## Picking one of the chlorine-doped crystals by its change in volume per atom

We look for a change in volume per atom of 2.64 %, within 0.20 %, among 9 chlorine-doped crystals. The change in volume per atom is calculated with PBEsol in VASP, one candidate at a time. Here is the distance to the site's neighbours of each candidate, as found in earlier calculations.

```
candidate   crystal structure                      defect  mean distance to neighbours (Å)
NaF                 rock salt  Cl-doped, cell of 32 atoms                            2.529
SnPb5Se3S3                 Cm  Cl-doped, cell of 24 atoms                            3.069
MnS                      R-3m  Cl-doped, cell of 28 atoms                            2.739
MgZnCdO3                   Cm  Cl-doped, cell of 24 atoms                            2.500
Sn4P3                    R-3m  Cl-doped, cell of 28 atoms                            2.963
Sn2TeS3                  R-3m  Cl-doped, cell of 24 atoms                            2.809
CdTe              zinc blende  Cl-doped, cell of 32 atoms                            2.842
MgZnAl4O8               F-43m  Cl-doped, cell of 28 atoms                            2.377
Ti2N                 I4_1/amd  Cl-doped, cell of 30 atoms                            2.237
```

To choose, we use what earlier results show for chlorine-doped crystals. Those with a larger distance to the site's neighbours mostly have a smaller change in volume per atom.

First candidate: Cl-doped MgZnAl4O8. Its change in volume per atom is 6.04 %.

We are above the target. So we look for a larger distance to the site's neighbours. Cl-doped MnS, at 2.739 Å, gives -0.26 %.

A linear estimate through the last two points gives a distance to the site's neighbours of about 2.572 Å. Among the remaining crystals, Cl-doped NaF is nearest (2.529 Å). We get 5.28 %.

After three runs, the search stops here without a match. The results so far, read together with the rule that guided the search, put the wanted distance to the site's neighbours between 2.529 Å and 2.739 Å. None of the untried candidates falls in that range. The closest result was for Cl-doped NaF, at 5.28 %.